We look for the share of Ba replaced by Cs that brings the density of Ba (bcc) to 3.927 g/cm³ (tolerance 0.090 g/cm³), using PBEsol in GPAW. Runs are possible only at 0, 25, 50, 75 and 100 %.

Starting at 100 %, the calculation returns 2.039 g/cm³. The first run sits at an end of the available range, and its value is too low. This leaves settings on one side only. The next run uses 50 % and gives 2.948 g/cm³. The direction is right, but the step is too short. At 25 %, the value becomes 3.462 g/cm³. The linear estimate from the last two runs is about 2 %. We run at 0 %, the closest available setting, and get 3.886 g/cm³. The value falls within the tolerance. No further run is needed.